# Matching a required band gap within a set of crystals of space group Cm

The task was to find which of 10 crystals of space group Cm has a band gap of 2.60 eV, within 0.05 eV. The band gap was calculated for one candidate at a time with PBEsol+D3 in GPAW. The structures were not relaxed in these runs. They had been relaxed earlier with PBEsol. The mean atomic mass of each candidate was already known and is listed below.

\begin{tabular}{lr}
\hline
candidate & mean atomic mass (u) \\
\hline
Ga5InSb3As3 & 87.8 \\
AlGa5P3N3 & 42.5 \\
AuHgPbSb2 & 169.7 \\
Al3GaBi2SbP & 90.2 \\
AuHgPbP2 & 133.3 \\
AuHgPbAs2 & 150.9 \\
Al7InN8 & 26.0 \\
Al2Ga3InSb6 & 92.4 \\
AlGa5P5N & 45.4 \\
Al3InSn2O8 & 40.1 \\
\hline
\end{tabular}

Previous results for crystals of space group Cm had shown that a higher mean atomic mass was mostly accompanied by a smaller band gap, and the next pick was based on this.

The search started with AuHgPbAs2, which gave 0.00 eV. With the result too low, the search moved to a lower mean atomic mass: Al7InN8 (26.0 u), which gave 2.60 eV. This crystal fulfilled the target, 2.60 eV, and the search ended after two runs.